This memo records a search for the share of Sn replaced by Ge at which Sn2O3 (R-3) has a median optical transition energy of 7.97 eV, within 0.10 eV, using r2SCAN+rVV10 (shifted to the HSE06 gap) in VASP 6.6.1. Calculations can be carried out for 0, 25, 50, 75 and 100 % only, and at no other setting.

The first run, at 75 %, gives 8.56 eV. This is above the target. One run does not show which direction to go, so a second run is made at 25 %. It gives 7.70 eV. The last two runs, joined by a straight line, give an estimate of about 41 %. The next run is at 50 %, the nearest setting available, and gives 8.18 eV. The results for the adjacent settings 25 % and 50 % enclose 7.97 eV, yet each lies outside the tolerance. The closest result belongs to 50 % and amounts to 8.18 eV. Joining the two results by a straight line gives an estimate of about 39 % for the target.